**Finding the biaxial strain in the (100) plane that gives AlGaInBiSb4 (Aem2) a wanted mean nearest-neighbour distance**

Our aim is to tune the biaxial strain in the (100) plane until the mean nearest-neighbour distance of AlGaInBiSb4 (Aem2) equals 2.778 Å within 0.001 Å, with every step computed using PET-OMat-S in UPET. The settings available for the runs are limited to -3, -2, -1 and 0 %.

At -2 %, the initial run gives a value of 2.770 Å. The result up to this point is too low. It is known that stretching a crystal usually moves its atoms apart, so the setting has to be shifted accordingly, and with 0 % the calculation gives 2.788 Å. From the last two points, a straight line hits the target at about -1.1 %. Running at -1 %, as close as the settings allow, yields 2.778 Å. Since this is within the tolerance, no further runs are needed, and the search ends after three runs.